For SmMn2Si2 (I4/mmm), we look for the biaxial strain in the (001) plane that gives a volume per atom of 15.458 Å³ within 0.030 Å³. Each run is a calculation with PBEsol in the unnamed plane-wave code. Only the settings -3, -2, -1 and 0 % can be used in the calculations.

At 0 %, the calculation yields 15.640 Å³. Because the current value is too high and stretching a crystal usually gives it more volume, the setting is moved accordingly. The run at −1 % gives 15.477 Å³. The target of 15.458 Å³ is reached at −1 %, with 15.477 Å³, after two runs in total.